### Control of volume per atom in Li4SiGeO6 (Cm) by strain along [001] under uniaxial stress

At which strain along [001] under uniaxial stress does the volume per atom of Li4SiGeO6 (Cm) come to 10.120 Å³, within 0.010 Å³? This question is addressed by PBEsol calculations performed with VASP. Runs are available exclusively at -2.4, -1.2, 0, +1.2 and +2.4 %, and no intermediate settings were examined.

An initial run at 0 % yields 10.223 Å³. The result to date is too high. It is established that stretching a crystal usually gives it more volume, so the search continues with -2.4 %, for which a value of 10.118 Å³ is obtained. The result agrees with 10.120 Å³ to within the tolerance, so the search ends here, after two runs in total.